Goal: which of 10 crystals of space group P3m1 has a band gap of 2.97 eV, within 0.09 eV? Band gap calculated one candidate at a time, with G0W0@PBE in ABINIT 10.8.3. Geometry came from an earlier relaxation with PBEsol, not with the method used here. Each candidate's mean atomic mass is already available. Here it is.

```
candidate	mean atomic mass (u)
MgPb2SeS2	97
LaScO3	46
ScAlGaN3	31
LiAg2BrCl2	62
MgZnO2	30
MgCd2S3	58
Cu2ICl	72
MgCdSeS	62
CaMg2BiAs	75
In2AsP	84
```

We pick using a trend seen before in crystals of space group P3m1. Those with a higher mean atomic mass mostly have a smaller band gap. The trend is not assumed beyond crystals of space group P3m1.

First candidate: Cu2ICl. Band gap: 1.07 eV. This is below the target, so a crystal with a lower mean atomic mass is next: LaScO3, with 46 u. It gives 5.30 eV. Too high. Next comes MgCdSeS, whose mean atomic mass is higher at 62 u. Its result is 2.99 eV. So this crystal meets the target of 2.97 eV. Search finished after three runs.